The strain along [0001] under uniaxial stress at which B2O3 (P3_121) reaches a target minimum direct gap

The task: find the strain along [0001] under uniaxial stress at which B2O3 (P3_121) has a minimum direct gap of 11.19 eV, to within 0.01 eV. We compute with GLLB-SC in GPAW 26.7.0. The structures come from a prior relaxation with r2SCAN. Only -3, -1.5, 0, +1.5 and +3 % are available as settings for the runs.

At 0 %, the first calculation yields 11.16 eV. That is too low, and one run does not show which way to go, so we try +3 %. It gives 11.10 eV.

A linear estimate puts the target at about -1.5 %. The closest available setting is -1.5 %, which yields 11.19 eV. That is close enough to the target 11.19 eV, and the search ends. It takes three runs in total.